Setting the density of W2Mo3 (C2/m) through the strain along [001] under uniaxial stress

Using EAM in LAMMPS, I looked for the strain along [001] under uniaxial stress that brings the density of W2Mo3 (C2/m) to 13.82 g/cm³, to within 0.01 g/cm³. Keep in mind that we can run it at -1, 0, +1 and +2 %, and at no other setting.

Starting at 0 %, the result was 13.76 g/cm³. Up to now the value is too low. It is known that stretching a crystal usually lowers its density. Following that, the search moves on to -1 %, where the result is 13.82 g/cm³. That meets the target within the tolerance, so there was no need to go further. In all, the search used two runs.